## Log: density of AlAg (R-3m) as a function of biaxial strain in the (0001) plane

Goal: a density of 6.69 g/cm³ for AlAg (R-3m), within 0.02 g/cm³, by tuning the biaxial strain in the (0001) plane. Calculations: PET-OMAD-S in UPET. I can only run the calculations at -1.2, 0, +1.2 and +2.4 %.

First setting tried: 0 %. Result: 6.95 g/cm³.

Result is too high. From physics, stretching a crystal usually lowers its density. Next I ran +1.2 %, and it gave 6.81 g/cm³.

The last two runs, joined by a straight line, point to about +2.2 %. The closest I can take is +2.4 %, which gives 6.69 g/cm³.

This is within tolerance, so the search ends after three runs.

All runs from this entry, in the order I carried them out, are in the table below.

```json
[
  {"strain (%)": 0, "density (g/cm³)": 6.95},
  {"strain (%)": 1.2, "density (g/cm³)": 6.81},
  {"strain (%)": 2.4, "density (g/cm³)": 6.69}
]
```